For 13 crystals that contain germanium, MACE-MPA-0 calculations in MACE determine the longitudinal speed of sound one crystal at a time until one matches 4.98 km/s within 0.10 km/s. The following table gives the known mean atomic mass for all candidates.

```
candidate,structure,mean atomic mass (u)
PtGeAs,half-Heusler,114.21
NiPtGe,Amm2,108.80
HfGeO4,I4_1/amd,52.52
HfSi2GeO8,P-1,36.27
Si8Ge3Sn,P3m1,46.77
Ge3Sn2Te4Se,R3m,104.47
MgCdGe2As4,P222_1,72.71
Si7Ge7SnC,R3m,52.23
GePb3C2,C222_1,119.71
MgCdGe2O6,R3,37.80
Ti2Co3Si3Ge,Amm2,47.71
InCo4Ge3,R3,71.06
ZrHfCo4Si3Ge,Amm2,66.23
```

In earlier results, crystals that contain germanium whose mean atomic mass is higher mostly show a longitudinal speed of sound that is lower. The choice of candidates relies on this.

HfGeO4 comes first and gives a longitudinal speed of sound of 6.40 km/s.

Since the value is too high, we move to a higher mean atomic mass and calculate MgCdGe2As4 (72.71 u), which yields 4.17 km/s.

A linear estimate through the last two results gives a mean atomic mass of about 65.38 u for the target. ZrHfCo4Si3Ge, at 66.23 u, comes closest among those left and yields 6.16 km/s.

From a straight line through the last two points, the target lies at a mean atomic mass near 70.07 u. The nearest remaining crystal, InCo4Ge3 at 71.06 u, returns 4.99 km/s.

This is the crystal the search looks for, so the search stops.